**Finding the biaxial strain in the (001) plane that gives Si2Ge3Sn (Cc) a chosen strain normal to the plane**

At what biaxial strain in the (001) plane does the strain normal to the plane of Si2Ge3Sn (Cc) reach −0.53 %, within 0.06 %? We answer this with calculations using PBE in VASP. Only the following settings are available for runs: -1.5, -0.75, +0.75 and +1.5 %.

At −1.5 %, the starting point, the result is 0.58 %. The value so far is too high. Since a crystal that is stretched in a plane usually gets thinner across it, the next setting should be +0.75 %. The run at +0.75 % gives −0.27 %. If the value changes linearly, the target lies at about +1.44 %. So we take +1.5 %, the nearest setting, and find −0.53 %. The value falls within the tolerance, so no further runs are needed. In all, the search took three runs.